### Finding the pressure that gives NiRuSi2 (P4/mmm) a chosen Fermi velocity

At what pressure does the Fermi velocity of NiRuSi2 (P4/mmm) come to 4.583 ×10⁵ m/s, within 0.008 ×10⁵ m/s? I answered this with PBE calculations in VASP 6.6.1. Because the available runs cover just 0, 1.5, 3 and 6 GPa, the question can only be answered to the resolution of these settings.

A first run was made at 1.5 GPa, and the result is 4.626 ×10⁵ m/s.
This is too high. One result is not enough to tell which way to move, so a second run was done at 0 GPa, and it gives 4.586 ×10⁵ m/s.
This is close enough to 4.583 ×10⁵ m/s to meet the tolerance, and so the search ended.